# Finding, among crystals that contain neodymium, a crystal that meets a required Young's modulus

Among 11 crystals that contain neodymium, we look for one whose Young's modulus comes to 33.95 GPa within 6.00 GPa, calculating the Young's modulus with PET-OMat-S in UPET 0.3.1 for one candidate after another. Earlier calculations provide the volume per atom for every candidate, as collected below.

| candidate | volume per atom (Å³) |
|---|---|
| NdFeCuSi3 (P-6m2) | 15.036 |
| NdFeS3 (cubic perovskite) | 18.786 |
| LiNd2AgBi4 (P-4m2) | 27.869 |
| LiNdMgHg (F-43m) | 24.256 |
| LaNdCrGa6 (F-43m) | 19.948 |
| NdMo6Te8 (R-3) | 25.361 |
| NdSn2Pb (P4/mmm) | 28.341 |
| Li2NdSm (Heusler) | 27.553 |
| NdFeAgSi3 (P-6m2) | 16.574 |
| NdB6 (Pm-3m) | 10.091 |
| NdIrGe3 (I4mm) | 20.048 |

Earlier results for crystals that contain neodymium show that those with a larger volume per atom mostly have a lower Young's modulus. This guides the choice among the candidates.

The first candidate is NdFeS3, whose Young's modulus comes out as 57.07 GPa.

As the last result is too high, we move to NdIrGe3, whose volume per atom is larger at 20.048 Å³, and obtain 101.74 GPa.

With NdIrGe3 the result moves away from the target rather than towards it. The volume per atom is thus not all that matters, though it still guides the further search. Since the result exceeds the target, we turn to a larger volume per atom and take NdMo6Te8, with 25.361 Å³, which gives 79.29 GPa.

To bring the result down, a crystal with a larger volume per atom is chosen, namely LiNd2AgBi4 at 27.869 Å³, and it yields 64.49 GPa.

The value is above the target, and the next candidate is therefore NdSn2Pb, whose volume per atom of 28.341 Å³ is larger. Its result is 36.77 GPa.

This is the crystal that was sought, and the search ends here.